How the share of Ga replaced by Al is chosen to give Ga2CO (R3m) a wanted density

The task is to find the share of Ga replaced by Al at which Ga2CO (R3m) has a density of 4.374 g/cm³, within 0.100 g/cm³. For this, calculations are made with PBE+D3(BJ) in VASP. The choice of settings is limited, since a run can be set up only at 0, 25, 50, 75 and 100 %.

The search is started at 0 %, where 5.536 g/cm³ is obtained. A value that is too high was found at the first setting, which lies at the edge of the available range. All remaining candidates are on one side of it. 50 % is therefore chosen, and the result is 4.312 g/cm³. This is within the tolerance, so the search is complete.